We calculate the longitudinal speed of sound of 8 crystals of space group Amm2 with SevenNet-l3i5+D3(BJ) in SevenNet, one candidate at a time, until one comes within 0.1 km/s of 3.8 km/s. Each candidate's mean atomic mass is available from the outset and is listed below.

| candidate | mean atomic mass (u) |
|---|---|
| Ba3HfTi2O9 | 55 |
| ScNbPb2O6 | 65 |
| Sr2ZrTiO6 | 41 |
| Ca8Bi3AsO2 | 75 |
| AlGaB2N4 | 22 |
| RbHf2AlS5O | 65 |
| ScTaPb2O6 | 74 |
| ScVPb2O6 | 61 |

For crystals of space group Amm2, earlier calculations suggest that as mean atomic mass rises, longitudinal speed of sound tends to fall. The choice of the next candidate follows this trend.

The first candidate is Ba3HfTi2O9, and its longitudinal speed of sound comes out at 6.0 km/s. Above target. Going to a higher mean atomic mass, we calculate Ca8Bi3AsO2 (75 u) and get 3.7 km/s. This is the crystal we were looking for, and the search ends here.